Search among films with (100) faces for a specified minimum direct gap

Among 9 films with (100) faces, a crystal with a minimum direct gap of 3.191 eV ± 0.090 eV is sought. Candidates are calculated one after another using the unnamed plane-wave code at the r2SCAN level.

Earlier calculations provide the mean nearest-neighbour distance for every candidate, as shown below.

\begin{tabular}{lrrr}
\hline
candidate & crystal structure & film & mean nearest-neighbour distance (Å) \\
\hline
Sr2GaSbO6(100) & I4/m & 5.5 Å & 1.99 \\
TeO2(100) & P2\_12\_12\_1 & 4.3 Å & 1.89 \\
SnO2(100) & rutile & 12.1 Å & 2.03 \\
SrBiClO2(100) & Cmcm & 8.5 Å & 2.39 \\
Ga5AsP3N(100) & Imm2 & 3.8 Å & 2.18 \\
Bi2SO2(100) & Pnnm & 5.7 Å & 2.28 \\
KLaTiO4(100) & P4/nmm & 9.5 Å & 2.11 \\
SrHfO3(100) & Pnma & 11.6 Å & 2.11 \\
ZnP2(100) & Pna2\_1 & 13.8 Å & 2.23 \\
\hline
\end{tabular}

In earlier results for films with (100) faces, the mean nearest-neighbour distance and the minimum direct gap mostly move in opposite directions: a larger mean nearest-neighbour distance goes with a smaller minimum direct gap. This trend is used in selecting the next candidate.

TeO2(100) was calculated first and yielded 4.017 eV. Since the value was above the target, SnO2(100) was tried next, with a larger mean nearest-neighbour distance of 2.03 Å. The result was 2.163 eV. Joining the last two results by a straight line, the target corresponds to a mean nearest-neighbour distance of approximately 1.95 Å. The calculation for Sr2GaSbO6(100), the nearest remaining candidate at 1.99 Å, gave 2.660 eV. After three runs, the search was concluded. According to the guiding rule and the values computed so far, a suitable crystal would be expected to have a mean nearest-neighbour distance in the range from 1.89 Å to 1.99 Å. None of the remaining candidates lies in this range. Of the crystals examined, Sr2GaSbO6(100) came closest, with 2.660 eV.